**Selecting one of the crystals that contain lutetium by its maximum zone-centre phonon frequency without LO shift**

The question here is which of 10 crystals that contain lutetium has a maximum zone-centre phonon frequency without LO shift of 197 cm⁻¹, to within 20 cm⁻¹. I calculated the maximum zone-centre phonon frequency without LO shift of the candidates one after another with PBE, using the unnamed plane-wave code.

The bulk modulus of every candidate is known from earlier calculations and is given in the following table.

| candidate | structure | bulk modulus (GPa) |
|---|---|---|
| LuScPt2Bi2 | R3m | 94.78 |
| Lu2Ga8Cu | P4/mmm | 70.10 |
| LuAl2GaO6 | R3 | 183.04 |
| LuYAl2O6 | P-3m1 | 175.81 |
| LuSc2AlO6 | R3 | 176.83 |
| LaLu3S4 | Pm-3m | 94.58 |
| LuAlGa2O6 | R3 | 172.17 |
| Lu3InS4 | Pm-3m | 81.38 |
| RbLuSO | R3m | 57.55 |
| LuPtBi | half-Heusler | 91.88 |

For crystals that contain lutetium, previous results indicate that the maximum zone-centre phonon frequency without LO shift is mostly higher when the bulk modulus is higher. This guided my selection. The search opened with LuAl2GaO6, which yielded 672 cm⁻¹. That is too high. Moving to a lower bulk modulus, I calculated Lu3InS4, whose bulk modulus is 81.38 GPa, and found 244 cm⁻¹. A linear estimate from the last two results places the target near a bulk modulus of 70.22 GPa. The nearest remaining candidate is Lu2Ga8Cu, with 70.10 GPa, which gave 211 cm⁻¹. This agrees with 197 cm⁻¹ within the tolerance, so no further candidates needed to be examined.